This section determines the share of Sb replaced by As at which the lattice parameter c of Bi2Sb2Te3Se3 (Cm) reaches 19.482 Å, within 0.020 Å, using PBE+D3(BJ) calculations in VASP 6.6.1. Runs can be carried out at 0, 25, 50, 75 and 100 %, and at no other setting.

The search begins at 75 %, where the result is 19.223 Å.

The value is below the target, but one result cannot show how the setting should change. A second run at 25 % gives 19.478 Å. This satisfies the tolerance, which concludes the search.